Maximum zone-centre phonon frequency without LO shift of elemental crystals: screening for a target value

Which of 8 elemental crystals has a maximum zone-centre phonon frequency without LO shift of 128.9 cm⁻¹, within 10.0 cm⁻¹? The maximum zone-centre phonon frequency without LO shift is calculated with PBE+D3(BJ) in Quantum ESPRESSO, one candidate at a time. Values of volume per atom for the candidates are known from earlier calculations and are given in the following table.

| candidate | volume per atom (Å³) |
|---|---|
| Te (P3_221) | 31.792 |
| P (Cmce) | 17.608 |
| C (diamond) | 5.628 |
| Ge (P6_3/mmc) | 23.067 |
| Se (P3_121) | 24.394 |
| Sn (P6_3/mmc) | 35.351 |
| S (P3_221) | 23.411 |
| Se (P3_221) | 24.387 |

Previous results show that, for elemental crystals, the volumes per atom and maximum zone-centre phonon frequencies without LO shift mostly move in opposite directions: a larger volume per atom goes with a lower maximum zone-centre phonon frequency without LO shift. The choice was made accordingly.

The first candidate is Se (P3_221). Its maximum zone-centre phonon frequency without LO shift comes out as 202.8 cm⁻¹. Since the result is too high, Se (P3_121) follows, its volume per atom being larger at 24.394 Å³. It gives 202.8 cm⁻¹. Too high. Next is Te, whose volume per atom is larger (31.792 Å³). Result: 125.5 cm⁻¹. This crystal is the one sought, and the search ends here.